To find the biaxial strain in the (001) plane at which La3Pt3Bi4 (I-43d) had a mean nearest-neighbour distance of 2.9442 Å, within 0.0005 Å, a series of PBEsol calculations was run in CP2K 2026.2. Only the settings -1, 0, +1 and +2 % were available for the runs.

Starting at 0 %, the first result was 2.9431 Å. Because stretching a crystal usually moves its atoms apart, and the value obtained so far was too low, the appropriate next setting was +2 %. It gave 2.9472 Å. A linear estimate from the last two runs put the target at about +0.5 %, so the next run was made at the nearest available setting, +1 %. It gave 2.9443 Å. The result lay within the tolerance of the target, so the search for 2.9442 Å was complete after three runs.